Finding the pressure that gives BN (P6_3/mmc) a chosen minimum direct gap

At which pressure does BN (P6_3/mmc) reach a minimum direct gap of 2.706 eV, within 0.040 eV? We answer this with GFN1-xTB calculations in tblite. We can run at 0, 1.5, 3 and 4.5 GPa only.

A first run at 0 GPa returns 3.345 eV. Because the first run already sat at one end of the range and came out too high, the search can only move to one side. With 1.5 GPa, the result is 2.963 eV. Drawing a straight line through the last two points puts the target near 2.5 GPa. We run the closest available setting, 3 GPa, and get 2.731 eV. That is close enough to the target of 2.706 eV, and the search stops here.